To find which of 12 crystals of two elements came to a density of 2.526 g/cm³, within 0.500 g/cm³, candidates were calculated singly in GPAW with LDA. For all candidates, the mean atomic mass was known beforehand:

```
candidate           mean atomic mass (u)
TiRe (CsCl type)                   117.0
SnC (R-3m)                          65.4
Sr2Hg (I4/mmm)                     125.3
YCu (CsCl type)                     76.2
NaLi5 (P-62m)                        9.6
Mg3Sc (Cu3Au type)                  29.5
NbO2 (I4_1/amd)                     41.6
CrN (P6_3/mmc)                      33.0
AlAu2 (I4/mcm)                     140.3
SnO2 (P2_13)                        50.2
HgTe (zinc blende)                 164.1
AgPt (WC type)                     151.5
```

For crystals of two elements, earlier results indicated that the density was mostly higher where the mean atomic mass was higher. This rule guided the search. NbO2 was calculated first. Its density was 6.152 g/cm³. Since the value exceeded the target, the next candidate was NaLi5, with a lower mean atomic mass of 9.6 u. Its result was 0.741 g/cm³. The straight line through the last two points reached the target at a mean atomic mass near 20.2 u. The next candidate was therefore Mg3Sc, whose mean atomic mass is 29.5 u. It gave 2.273 g/cm³. The target was reached by Mg3Sc, at 2.273 g/cm³.